Volume per atom of ZnCd2SeS2 (P3m1) as a function of pressure

The volume per atom of ZnCd2SeS2 (P3m1) depends on the pressure. The setting at which it reaches 22.98 Å³, within 0.10 Å³, is located here by calculations with r2SCAN in VASP. The available settings are restricted to 0, 1.5, 3, 4.5 and 6 GPa, and no intermediate values can be computed.

Starting at 0 GPa, one obtains 24.51 Å³.

The next run uses 3 GPa and gives 23.43 Å³. This setting was chosen because the value so far was too high, and pressure lowers the volume per atom.

According to a straight line through the last two points, the target lies at about 4.2 GPa. Of the available settings, 4.5 GPa is nearest. It yields 22.97 Å³.

This result agrees with the target of 22.98 Å³ within the tolerance, and the search ends after three runs.